# Dependence of the uniaxial stress of ZrHfTe2Se2 (P2/m) on strain along [001] under uniaxial stress

For ZrHfTe2Se2 (P2/m), the strain along [001] under uniaxial stress is sought that gives a uniaxial stress of 1.7 GPa to within 0.2 GPa. Each setting is evaluated with rVV10 in the unnamed plane-wave code. Because the runs were restricted to -2.4, -1.2, +1.2 and +2.4 %, intermediate settings are not considered here.

Starting at -1.2 %, the calculation returns -0.9 GPa. As the result is too low and more stretching needs more tensile stress, the search moves to +1.2 %. That run gives 0.9 GPa. A straight line through the last two runs reaches the target at about +2.3 %. The nearest available setting is +2.4 %, which gives 1.8 GPa. In total three runs were needed, as this result falls within the tolerance.